The target was an ionisation energy of 5.645 eV, within 0.040 eV, among 10 films that contain gallium. Each candidate was calculated separately with PBE in CP2K. The band gap of each candidate was known from earlier calculations and is listed in the table below.

```
candidate            crystal structure                    film  band gap (eV)
GaBSb2(11-20)                      R3m                   4.1 Å          0.941
AlGaInP3(010)                       Cm                   6.0 Å          0.696
GaAlN2(100)                     Pmn2_1                   9.5 Å          2.347
Al2GaSb3(11-20)                   P3m1                   8.8 Å          0.778
GaInAs2(11-20)                    P3m1                  10.5 Å          0.818
Al2GaInN4(100)                     I-4                  11.5 Å          0.387
MgScGaO4(11-20)                    R3m                   5.0 Å          2.978
AlGaIn2Sb4(010)                     Cm                   6.8 Å          0.229
Ga2In3Sb2As3(11-20)                R3m                   8.8 Å          0.785
AlGa2P3(010)                         –  12 Å, P at the surface          1.229
```

For films that contain gallium, earlier results showed that the ionisation energy was mostly higher where the band gap was larger. The search made use of this. The first candidate was GaAlN2(100), with an ionisation energy of 5.862 eV. Since the value was above the target, the search moved to a smaller band gap with GaBSb2(11-20), at 0.941 eV, which gave 5.058 eV. A result that low called for a larger band gap. The next candidate, AlGa2P3(010), with a band gap of 1.229 eV, gave 5.634 eV. This crystal met the tolerance, and the search stopped after three runs.